## Searching among crystals that contain silicon for a given band gap

This section searches 10 crystals that contain silicon for a crystal with a band gap of 0.744 eV, to within 0.100 eV. Each candidate in turn is calculated in Quantum ESPRESSO with LDA.

For every candidate the mean nearest-neighbour distance is already known from earlier calculations. The table below collects these values.

| candidate | mean nearest-neighbour distance (Å) |
|---|---|
| Hf3TiSi2C6 (P31m) | 1.96 |
| HfSiC2 (P3m1) | 1.93 |
| CaSiO3 (cubic perovskite) | 1.92 |
| HfTiSi2 (Pmc2_1) | 2.50 |
| CaCu2Si2 (I4/mmm) | 2.48 |
| SrCu2Si2 (I4/mmm) | 2.53 |
| SrSi2 (P4_332) | 2.64 |
| Ti3SiC4 (P-43m) | 1.94 |
| SiGeN2O (Cm) | 1.70 |
| ZrHfSiC (P4/mmm) | 2.48 |

For crystals that contain silicon, earlier results link a larger mean nearest-neighbour distance to a smaller band gap in most cases. The choice of the next candidate follows this rule.

A first calculation, for Hf3TiSi2C6, yields a band gap of 0.517 eV. Being too low, the value points to a smaller mean nearest-neighbour distance. Accordingly, CaSiO3 (1.92 Å) is calculated next, giving 4.324 eV. Above the target as it is, this result calls for a crystal with a larger mean nearest-neighbour distance. The choice falls on Ti3SiC4, with 1.94 Å, which gives 0.628 eV. With the last value too low, HfSiC2 is taken next, as its mean nearest-neighbour distance (1.93 Å) is smaller. The calculation yields 1.154 eV. In this case the search yields no crystal that meets the requirement. According to the calculations and the rule that directed the choice of candidates, the mean nearest-neighbour distance sought lies between 1.93 Å and 1.94 Å. None of the untried crystals has a value there. The closest of the results, 0.628 eV, was obtained for Ti3SiC4 in the course of four runs.